### The thickness of a film with (110) faces at which CdSe (zinc blende) attains a chosen band gap

The aim here is to find the thickness of a film with (110) faces at which CdSe (zinc blende) has a band gap of 1.110 eV to within 0.020 eV. We address this with PBE in VASP 6.6.1. Runs are available at 6.6, 8.7, 10.9 and 13.1 Å and at no other settings.

Our first calculation was done at 8.7 Å. It yields 1.358 eV.

This is too high. We needed a second point to see which direction helps and chose 13.1 Å, which gives 1.124 eV.

The run at 13.1 Å gives 1.124 eV, which meets the target, so we stop here after two runs.